### Which of the crystals that contain magnesium has the required minimum direct gap

Using GPAW at the PBE level, we looked for a crystal among 10 crystals that contain magnesium whose minimum direct gap is 3.026 eV, within 0.080 eV, one calculation at a time. All structures were relaxed with r2SCAN before these calculations. Each candidate's mean atomic mass, already known, is given below.

| candidate | mean atomic mass (u) |
|---|---|
| Mg3HgS4 (P3m1) | 50.22 |
| MgZn3O4 (I-42m) | 35.56 |
| MgZn3S4 (Pm) | 43.59 |
| MgAl2C2 (P-3m1) | 20.46 |
| Mg2HfGeO6 (R3) | 39.57 |
| MgHgTeSe (R3m) | 107.87 |
| MgGe2SnN4 (Cm) | 43.04 |
| MgCd2Te2Se (Cm) | 97.22 |
| Mg2Zn3HgS6 (P3m1) | 53.14 |
| MgCd2S3 (Cmc2_1) | 57.55 |

The choice is guided by earlier results for crystals that contain magnesium: in these, a higher mean atomic mass usually comes with a smaller minimum direct gap. Starting with MgCd2Te2Se, we obtain 1.046 eV. Too low. A lower mean atomic mass should help, so Mg2Zn3HgS6 (53.14 u) comes next, giving 1.049 eV. The result is below the target, so we moved to MgAl2C2, whose mean atomic mass is lower at 20.46 u. It gives 2.974 eV. This is the crystal sought, so the search ends here.